The aim is to find the biaxial strain in its plane at which PtTe2 (single layer) attains a maximum zone-centre phonon frequency without LO shift of 180 cm⁻¹, to within 1 cm⁻¹. Calculations with PET-OMAD-S in UPET 0.3.1 provide the answer. Only the settings 0, +1, +2 and +4 % enter the calculations, so the answer must come from among them.

The search starts at 0 %, where the result is 188 cm⁻¹. With the first run at the edge of the range and its value too high, every remaining candidate lies on one side. The search turns to +1 % and obtains 184 cm⁻¹. A linear estimate places the target at about +2.0 %. Taking the nearest available setting, +2 %, we obtain 180 cm⁻¹. With this result inside the tolerance, the search concludes.

All of these runs appear in the following table, in the order in which they were carried out.

```
strain (%)  max. phonon at Γ, no LO shift (cm⁻¹)
0                                            188
1                                            184
2                                            180
```